Target: an effective electron mass of 0.09 mₑ, within 0.02 mₑ. Candidates: 14 crystals that contain aluminium. Method: r2SCAN in the unnamed code, one calculation per candidate. Earlier calculations already give the band gap of each candidate:

<table>
<tr><th>candidate</th><th>structure</th><th>band gap (eV)</th></tr>
<tr><td>Lu3AlO6</td><td>R-3</td><td>4.96</td></tr>
<tr><td>YScAl2In4N8</td><td>Fmm2</td><td>1.09</td></tr>
<tr><td>ZnAlTlO4</td><td>R3m</td><td>1.35</td></tr>
<tr><td>Al2GaBSb2As2</td><td>Cm</td><td>0.46</td></tr>
<tr><td>AlInO3</td><td>I4/mcm</td><td>1.38</td></tr>
<tr><td>ScAlO3</td><td>R-3</td><td>5.04</td></tr>
<tr><td>AlAuSeS</td><td>I2_12_12_1</td><td>1.29</td></tr>
<tr><td>Al6As5P</td><td>P3m1</td><td>2.02</td></tr>
<tr><td>SrZrAl2O6</td><td>P4/mmm</td><td>2.13</td></tr>
<tr><td>Al4GaN5</td><td>R-3m</td><td>3.98</td></tr>
<tr><td>YSc3AlGaN6</td><td>C2</td><td>1.38</td></tr>
<tr><td>AlIn4BN6</td><td>P3m1</td><td>0.38</td></tr>
<tr><td>ZnAlSbTe</td><td>R3m</td><td>1.62</td></tr>
<tr><td>AlInB2P4</td><td>Amm2</td><td>0.66</td></tr>
</table>

The choice is guided by a trend seen earlier for crystals that contain aluminium: those with a larger band gap tend to have a larger effective electron mass. Candidate one is SrZrAl2O6, and it gives 0.65 mₑ. Above target. Next is AlInB2P4, chosen for its smaller band gap (0.66 eV), and it gives 0.51 mₑ. The result is above the target. Moving to a smaller band gap, we try AlIn4BN6 (0.38 eV), which gives 0.09 mₑ. This crystal meets the target, so the search is done.